The question is at which biaxial strain in the (001) plane the density of WMo (Cmmm) reaches 14.78 g/cm³, within 0.03 g/cm³. I answer it with RPBE calculations in GPAW 26.7.0. My runs are limited to -3.6, -2.4, -1.2 and 0 %.

My first setting was 0 %, which gives 14.39 g/cm³. The value so far is too low. Since stretching a crystal usually lowers its density, I moved to -1.2 %, which gave 14.58 g/cm³. The straight line through the last two results meets the target at about -2.5 %. At -2.4 %, the closest setting, the result is 14.78 g/cm³. The result is within tolerance of the target, so no further runs are needed. Total: three runs.